The aim is to find the pressure at which Cu2O (Pn-3m) has a maximum zone-centre phonon frequency without LO shift of 764.8 cm⁻¹ to within 6.0 cm⁻¹. Each run is a PBEsol calculation in VASP. Calculations are available only at 0, 4, 8 and 16 GPa.

The search begins at 0 GPa, with a result of 653.8 cm⁻¹. At the end of the range, the first run fell short of the target. That leaves the settings on one side only. With 4 GPa, the result is 685.5 cm⁻¹. A straight line through the last two results puts the target near 14.0 GPa. We run the nearest available setting, 16 GPa, and get 765.9 cm⁻¹. This meets the target within the tolerance, which ends the search.